**Searching crystals that contain bismuth for a given band gap**

We want to find, among 11 crystals that contain bismuth, a crystal with a band gap of 2.56 eV, allowing 0.08 eV either way. The band gap is calculated one candidate after another with LDA in SIESTA.

From earlier calculations we have the formation energy for each candidate. These values are shown below.

| candidate | formation energy (eV/atom) |
|---|---|
| AlBiO3 (R3m) | -2.48 |
| TaBiS4 (P2/m) | -0.89 |
| Mg2In2HgBi (Pm) | -0.14 |
| Ge2Bi2Se5 (P-3m1) | -0.34 |
| Ga4Bi3Sb (P-43m) | 0.01 |
| In3BiO6 (R3) | -1.86 |
| GaInBiAs (R3m) | -0.09 |
| LiBiO3 (R3c) | -1.54 |
| Ba2BiSbO6 (R-3) | -2.39 |
| AlBiO3 (R3c) | -2.52 |
| GaIn2BiSb2 (Imm2) | -0.03 |

Earlier results for crystals that contain bismuth show that formation energy and band gap mostly move in opposite directions, so that a higher formation energy tends to go with a smaller value of band gap. We use this to guide the choice among the candidates.

We start with TaBiS4, for which the calculation gives 0.00 eV.

That falls short, so we pick a candidate with a lower formation energy, namely AlBiO3 (R3c) (-2.52 eV/atom), which yields 2.51 eV.

With this result the search ends, since the crystal matches the target of 2.56 eV.